## Search over strain along [0001] under uniaxial stress for a wanted minimum direct gap of CdS (wurtzite)

It was to be found at which strain along [0001] under uniaxial stress the minimum direct gap of CdS (wurtzite) comes to 0.98 eV, within 0.01 eV. For this, calculations were run with PBEsol in Elk. Before these calculations, the structures were relaxed with r2SCAN. Only 0, +1, +2 and +3 % are available as settings for these runs.

At 0 %, the first run gave 1.02 eV. Since the first run already used an extreme setting and its value came out too high, the search could only continue in one direction. The next run was made at +1 %, which gave 0.99 eV. This agrees with the target of 0.98 eV within the tolerance. In total, two runs were made.